**Target minimum direct gap in crystals that contain carbon: candidate search**

Which of 11 crystals that contain carbon has a minimum direct gap of 2.22 eV, within 0.10 eV? The minimum direct gap is calculated with LDA in PySCF 2.15.1 for one candidate at a time. The calculations use structures relaxed earlier with r2SCAN. The table lists the mean atomic mass of each candidate, known beforehand.

```json
[
  {"candidate": "Zr2Si3C5 (P3m1)", "mean atomic mass (u)": 32.7},
  {"candidate": "SiC (P4_2/mnm)", "mean atomic mass (u)": 20.0},
  {"candidate": "SiC (P3m1)", "mean atomic mass (u)": 20.0},
  {"candidate": "SiC (zinc blende)", "mean atomic mass (u)": 20.0},
  {"candidate": "SiC (wurtzite)", "mean atomic mass (u)": 20.0},
  {"candidate": "K4HfCS6 (Imm2)", "mean atomic mass (u)": 44.9},
  {"candidate": "SiSn3C4 (P-43m)", "mean atomic mass (u)": 54.0},
  {"candidate": "SiC (P6_3mc)", "mean atomic mass (u)": 20.0},
  {"candidate": "SiC (Pnnm)", "mean atomic mass (u)": 20.0},
  {"candidate": "CaC2 (I4/mmm)", "mean atomic mass (u)": 21.4},
  {"candidate": "Hf2Si3C5 (P3m1)", "mean atomic mass (u)": 50.1}
]
```

For crystals that contain carbon, earlier results indicate that minimum direct gaps mostly fall as mean atomic masses rise. Candidates are chosen accordingly. The first candidate is Zr2Si3C5, with a minimum direct gap of 0.83 eV. The value is too low. SiC (P3m1), with a lower mean atomic mass of 20.0 u, comes next and gives 3.13 eV. Linear estimate: target at mean atomic mass ≈ 25.0 u. The closest remaining candidate, CaC2 at 21.4 u, gives 2.24 eV. With a target of 2.22 eV, this crystal meets the criterion, and no further crystals are needed.